### A search among crystals that contain lithium for a crystal with a given mean nearest-neighbour distance

We look for a crystal among 10 crystals that contain lithium whose mean nearest-neighbour distance is 2.01 Å, to within 0.03 Å. Each candidate is calculated separately with PET-OMat-S, using UPET. The following table gives the known mean atomic mass of the candidates.

\begin{tabular}{lrr}
\hline
candidate & structure & mean atomic mass (u) \\
\hline
LiPt & WC type & 101.01 \\
Li3NbTe2S2 & Cmm2 & 54.13 \\
Li2CuSn & Heusler & 49.03 \\
Li2Sn2C3 & R3m & 41.05 \\
Li2MnFeO4 & I-4m2 & 23.58 \\
NaLiCo2O4 & C2/m & 26.47 \\
LiSi2N3 & Cmc2\_1 & 17.52 \\
NaLiAu2Te2 & P-3m1 & 113.18 \\
Na3Li4AgSe4 & P-43m & 43.37 \\
LiCuCl2 & P4/mmm & 35.35 \\
\hline
\end{tabular}

For crystals that contain lithium, earlier results indicate that the mean nearest-neighbour distance is mostly larger when the mean atomic mass is higher. The next candidate is chosen with this in mind.

For Li2CuSn, the first candidate, the mean nearest-neighbour distance is 2.72 Å. Since we are above the target, we move to a lower mean atomic mass. LiSi2N3, at 17.52 u, gives 1.78 Å. From a linear estimate through the two most recent results, the target should lie at a mean atomic mass of about 25.23 u. The next candidate is NaLiCo2O4, with 26.47 u, and it gives 2.00 Å. This value matches the target of 2.01 Å, so the crystal is the one sought, and we stop here.